It is to be determined at which share of Zn replaced by Hg a band gap of 2.329 eV ± 0.200 eV is obtained for ZnS (zinc blende). SCAN+rVV10 calculations are run in VASP for this. Runs can be performed at the following settings only: 0, 25, 50, 75 and 100 %.

At 50 %, a value of 0.837 eV is found in the first run. Too low a value is found, but one run does not show the direction. A second run at 25 % gives 1.694 eV. A straight line through the last two runs reaches the target at about 6 %. The nearest available setting, 0 %, gives 2.676 eV. The search ends without a setting inside the tolerance. Of the two neighbouring settings 0 % and 25 %, whose results enclose the target of 2.329 eV, the closer one is 0 %, at 2.676 eV. Linear interpolation between them places 2.329 eV at about 9 %.